**Mg2ZnO3 (P-3m1): finding the biaxial strain in the (0001) plane for a given static permittivity**

We seek the biaxial strain in the (0001) plane at which Mg2ZnO3 (P-3m1) has a static permittivity of 13.38 (tolerance 0.10). The static permittivity is calculated with PBEsol, using VASP 6.6.1. We may carry out runs at -0.75, 0, +0.75 and +1.5 % and at no intermediate or additional settings.

Starting at 0 %, the calculation gives 13.85. Since the result exceeds the target and one run gives no direction, we next try +0.75 % and obtain 14.50. Linearly, the target would lie at about −0.54 %. The closest setting available is −0.75 %. It gives 13.31. This falls within the tolerance, which ends the search.